The question considered is which shear strain between [11-20] and [1-100] brings the band gap of ZnS (P6_3mc) to 2.12 eV, with a tolerance of 0.01 eV. It is answered by PW91 calculations in GPAW. Structural relaxation was carried out separately, with PBEsol, before the properties were computed. The search is restricted to the computed settings, namely 0, +1.5, +3 and +4.5 %.

At 0 %, the initial calculation yields 2.23 eV. The search began at the end of the range of settings. That result exceeded the target, which leaves settings in only one direction. Accordingly, +3 % followed, with a result of 2.16 eV.

From the last two points, a linear estimate puts the target at roughly +4.7 %. The nearest setting is +4.5 %, where the result is 2.12 eV. This is within the tolerance, and the search ends here.